We look for the biaxial strain in the (001) plane that brings the volume per atom of AuPtGe7Sn (P1) to 18.618 Å³ within 0.040 Å³, calculating with PBEsol in GPAW 26.7.0. Within this protocol, a run can be made at each of -4.5, -3, -1.5 and 0 %, and at no setting outside this list.

We begin at 0 %, which yields 18.843 Å³.

The value so far is too high. Since stretching a crystal usually gives it more volume, the next run moves to -1.5 %, which gives 18.616 Å³.

The deviation from the target is now within the tolerance. The search therefore ends after two runs.